# Finding a crystal with a set density among crystals of two elements

Among 13 crystals of two elements, which reaches a density of 6.840 g/cm³ to within 0.400 g/cm³? Unnamed-code calculations with PBE, one candidate at a time, will tell.

For all candidates, the mean atomic mass is known in advance:

| candidate | mean atomic mass (u) |
|---|---|
| GaP4 (P4/mmm) | 39 |
| CdO2 (P6_3/mmc) | 48 |
| Si3C2 (Pm-3m) | 22 |
| SnC (rock salt) | 65 |
| ZnO (CsCl type) | 41 |
| YBe (CsCl type) | 49 |
| LiF (rock salt) | 13 |
| CoW2 (cubic Laves) | 142 |
| Ti3Al2 (Pm-3m) | 40 |
| Zr2Mo (antifluorite) | 93 |
| Cu2Au (cubic Laves) | 108 |
| LiS2 (fluorite) | 24 |
| AlAs5 (I4/mmm) | 67 |

Guide for the choice: in earlier results for crystals of two elements, the density was mostly higher where the mean atomic mass was higher.

1. YBe comes first and gives 4.070 g/cm³.
2. Too low, so next comes a crystal with a higher mean atomic mass: AlAs5, at 67 u. It gives 5.213 g/cm³.
3. From the last two results, a linear estimate puts the target near a mean atomic mass of 93 u. The next candidate is therefore Zr2Mo, with 93 u. It gives 6.748 g/cm³.

That is the crystal sought. Search complete after three runs.